Picking out one of the crystals of space group Immm that contain germanium by its Young's modulus

We search 8 crystals of space group Immm that contain germanium for a Young's modulus of 105.42 GPa, within 8.00 GPa, calculating one candidate at a time with PET-OMat-S in UPET. Earlier calculations give the volume per atom of each candidate:

```
candidate	volume per atom (Å³)
Co2PtGe6	16.224
Y2Ni2Ge	18.409
Mn3Fe6SiGe2	11.270
Mn3Fe6Si2Ge	11.065
Mg6SiGe2	21.775
TiVGe2	15.372
CoNi2Ge6	15.349
Pd2Pt4Si2Ge	16.157
```

For crystals of space group Immm that contain germanium, earlier results link a larger volume per atom to a lower Young's modulus in most cases. We let this steer the search. We start with Y2Ni2Ge, whose Young's modulus comes out at 94.48 GPa. The result falls short, so we pick Co2PtGe6, whose volume per atom is smaller at 16.224 Å³. We obtain 77.84 GPa. The value for Co2PtGe6 departs from the target, against expectation. We keep in mind that the volume per atom is only a guide, and go on. Since the value lies below the target, we move to a smaller volume per atom and take TiVGe2, at 15.372 Å³. It yields 109.25 GPa. The result lies within the tolerance of the target, which makes this the crystal we seek.